Searching films that contain palladium for a target maximum atomic spin moment

In this exercise, the maximum atomic spin moment of 10 films that contain palladium is calculated one candidate at a time, using PBEsol in VASP, until one comes within 0.10 μB of 1.91 μB.

From previous calculations we already know the density of states near the Fermi level of each candidate. These values are collected in the following table.

```
candidate	crystal structure	film	DOS within 0.2 eV of the Fermi level (states/eV per atom)
Co3PdPt2O6(010)	C2/m	4.2 Å	0.898
FeCo3Pd2(11-20)	–	8 Å, Fe at the surface	1.091
VPd3(100)	I4/mmm	7.6 Å	1.009
Ni4PdPt2(11-20)	R3m	6.6 Å	1.721
Fe2PdPt(110)	Pmmm	6.5 Å	0.869
Ni3Pd(110)	Pmmm	8.3 Å	1.744
Co2Pd3(001)	–	10 Å, Co at the surface	1.310
MnPdTe2(11-20)	P-3m1	6.2 Å	0.514
MnPdGe(10-10)	P-62m	4.1 Å	0.568
FeCoPd(0001)	–	12 Å, Pd at the surface	0.886
```

Among films that contain palladium, a higher density of states near the Fermi level has mostly gone with a smaller maximum atomic spin moment in earlier results. This helps us decide which candidate to try.

First, Ni4PdPt2(11-20) is calculated, giving a maximum atomic spin moment of 0.87 μB. This is too low, so the next candidate should have a lower density of states near the Fermi level: FeCo3Pd2(11-20), with 1.091 states/eV per atom. It gives 3.01 μB. A straight line through the last two results puts the target at a density of states near the Fermi level of about 1.415 states/eV per atom. Of the remaining candidates, Co2Pd3(001) comes nearest (1.310 states/eV per atom), and it gives 2.06 μB. Over three runs, no crystal matched. Taking the results and the search rule together, the density of states near the Fermi level of the crystal sought ought to lie between 1.310 states/eV per atom and 1.721 states/eV per atom. No candidate left untried has a value in that range, so the search ends here. The best result was 2.06 μB, for Co2Pd3(001).